## Screening of crystals of space group Amm2 for a target density

Which of 12 crystals of space group Amm2 has a density of 5.756 g/cm³ within 0.300 g/cm³? To answer this, the density was calculated candidate by candidate using PBE in GPAW.

Known values of the mean atomic mass for the candidates are as follows.

```
candidate    mean atomic mass (u)
Hf3CoNi2P3                   89.4
InAu2                       169.6
Ga3InSbAs3                   83.8
Mn3FeRu2As3                  72.0
SrZr2PbO6                    57.3
NbPb2SbO6                    72.5
Ni4Pt2Si3                    78.8
Ca2GeSn                      67.9
Au4GePbP4                   119.2
V2AsPO8                      28.0
BaTi2SnO6                    44.8
Zr2TiPb3O9                   66.4
```

Earlier results for crystals of space group Amm2 show that those with a higher mean atomic mass mostly have a higher density. This trend guided the choice of candidates.

The search starts with V2AsPO8, which gives 3.992 g/cm³. Too low. Moving to a higher mean atomic mass, the next candidate is BaTi2SnO6 (44.8 u), which yields 5.547 g/cm³. This crystal is the one sought, and the search ends after two runs.